## Which pressure gives CdSnO2 (P4/nmm) the right mean nearest-neighbour distance

The question here is at which pressure the mean nearest-neighbour distance of CdSnO2 (P4/nmm) reaches 2.203 Å, within 0.002 Å. We'll answer it with r2SCAN calculations in VASP. The runs are limited to 0, 1.5, 3, 4.5 and 6 GPa, with nothing in between.

Starting at 0 GPa, we get 2.242 Å. So far the result is too high. The physics helps here: pressure usually brings the atoms closer together. Following that, we pick 3 GPa, which comes out at 2.222 Å. A linear estimate based on the last two runs says about 5.9 GPa. The nearest setting we have is 6 GPa, giving 2.204 Å. That's within the tolerance of the target, so we can stop here.

Putting all of those runs in one place, in order, gives the following table.

| pressure (GPa) | mean nearest-neighbour distance (Å) |
|---|---|
| 0 | 2.242 |
| 3 | 2.222 |
| 6 | 2.204 |